**Reaching a chosen mean nearest-neighbour distance in PbTe (rock salt) by adjusting pressure**

The question here concerns PbTe (rock salt): what pressure brings its mean nearest-neighbour distance to 3.2057 Å, give or take 0.0020 Å? Calculations with PBEsol, carried out in Quantum ESPRESSO, provide the answer. The settings available for the runs are limited to 0, 0.5, 1, 1.5 and 2 GPa.

A first calculation at 2 GPa returns 3.1743 Å.

The result up to this point is too low. It is known that pressure usually brings the atoms closer together, so the setting has to be shifted accordingly, and with 1.5 GPa the calculation gives 3.1843 Å.

From the last two points, a straight line hits the target at about 0.43 GPa. Running at 0.5 GPa, as close as the settings allow, yields 3.2058 Å.

This lies within the tolerance of the target, so the search ends here.